**Selection from films that contain antimony by electron affinity**

The electron affinity is calculated with PBE+D3 in CP2K for one candidate at a time, until one of 9 films that contain antimony gives 3.918 eV within 0.030 eV. All structures had been relaxed with PBEsol before the values were calculated.

Values of band gap already calculated for the candidates are collected in the following table.

<table>
<tr><th>candidate</th><th>crystal structure</th><th>film</th><th>band gap (eV)</th></tr>
<tr><td>GaAlSb2(100)</td><td>P-4m2</td><td>10.9 Å</td><td>0.50</td></tr>
<tr><td>GaInSb2(11-20)</td><td>P3m1</td><td>6.7 Å</td><td>0.50</td></tr>
<tr><td>In3BiSb2(10-10)</td><td>–</td><td>12 Å, Bi at the surface</td><td>0.44</td></tr>
<tr><td>In3Sb2As(10-10)</td><td>–</td><td>12 Å, As at the surface</td><td>0.56</td></tr>
<tr><td>In3Sb2P(10-10)</td><td>–</td><td>12 Å, P at the surface</td><td>0.42</td></tr>
<tr><td>Al2SbAs(11-20)</td><td>P3m1</td><td>8.4 Å</td><td>1.32</td></tr>
<tr><td>InSb(10-10)</td><td>–</td><td>12 Å, Sb at the surface</td><td>0.63</td></tr>
<tr><td>Si6Sb2N4O3(010)</td><td>–</td><td>8 Å, Sb at the surface</td><td>1.36</td></tr>
<tr><td>AlIn2Sb3(100)</td><td>I-4m2</td><td>4.5 Å</td><td>1.05</td></tr>
</table>

Among films that contain antimony, a larger band gap has mostly been found together with a smaller electron affinity in earlier calculations, and the search is guided accordingly. For AlIn2Sb3(100), the first candidate, the electron affinity comes out as 3.764 eV. Since the value is too low, InSb(10-10) is calculated next for its smaller band gap of 0.63 eV. The result is 3.857 eV. The result is too low. GaAlSb2(100), whose band gap is smaller at 0.50 eV, follows and gives 4.148 eV. A straight line through the last two points meets the target at a band gap of about 0.60 eV. The nearest remaining crystal is In3Sb2As(10-10) (0.56 eV), which gives 4.121 eV. The search is recorded as unsuccessful after four runs. The band gap of the wanted crystal should lie between 0.56 eV and 0.63 eV, as inferred from the results and the rule that guided the search. Among the untried candidates, none has a band gap in that range. Of the computed crystals, InSb(10-10) came closest, at 3.857 eV.